Screening crystals of space group P4/m by effective hole mass

This search goes through 10 crystals of space group P4/m, calculating one effective hole mass at a time with PBE in Quantum ESPRESSO, until one comes within 0.06 mₑ of 0.52 mₑ.

The table below collects the band gap of the candidates, taken from earlier calculations.

```
candidate  band gap (eV)
Li2TaNbO6            2.1
KNa2SbCl6            1.2
KNa2SbBr6            0.8
Tl2SnPbI6            1.1
Tl12Br8NF            1.0
Na2TaNbO6            2.0
Na2SnPbI6            1.1
Sr2HfSnO6            3.3
TaNbAg2O6            1.4
Cs2SnPbI6            1.1
```

The choice of candidate is guided by earlier results for crystals of space group P4/m, in which a larger band gap mostly came with a larger effective hole mass.

We begin with Tl12Br8NF. Its effective hole mass comes out as 0.45 mₑ. Too low. The next choice is Na2SnPbI6, with a larger band gap of 1.1 eV, and it yields 0.17 mₑ. With Na2SnPbI6, the value moved away from the target. The rule of thumb does not hold here, which means the band gap is not all that counts. We continue. Since the result is below the target, we look for a larger band gap. TaNbAg2O6, at 1.4 eV, gives 0.82 mₑ. Drawing a straight line through the previous two points, the target should be near a band gap of 1.3 eV. The nearest remaining candidate is KNa2SbCl6, at 1.2 eV, which gives 0.51 mₑ. That is close enough to 0.52 mₑ, and the search among the crystals is complete.